Target: a band gap of 3.477 eV, within 0.100 eV. Candidates: 9 crystals that contain zinc. Method: HSE06@PBE in GPAW 26.7.0, one candidate per run. All calculations use structures previously relaxed with PBEsol. The mean atomic mass is already known for every candidate:

```
candidate       structure  mean atomic mass (u)
CaZn2O3              P3m1                 36.47
MgZn5O6              P31m                 37.27
MgZnO2           I4_1/amd                 30.42
MgZn2O3              C2/m                 33.84
Mg2Zn4Ga3InO12         Pm                 37.55
ZnHg2PbTe4           Pmm2                148.02
Zn2HgTe2Se           Imm2                110.92
Zn4SiS6                Cc                 43.81
ZnCd4S5                Cm                 67.53
```

Within crystals that contain zinc, earlier results indicate that the band gap is mostly smaller where the mean atomic mass is higher. This guides which candidate comes next.

The first candidate is Mg2Zn4Ga3InO12, with a band gap of 2.651 eV.

Since the result lies below the target, MgZnO2 comes next, with a lower mean atomic mass of 30.42 u. Its value is 3.776 eV.

The last two results, joined by a straight line, place the target at a mean atomic mass of about 32.31 u. MgZn2O3, at 33.84 u, is nearest and gives 3.466 eV.

This crystal is the one sought, and the search ends.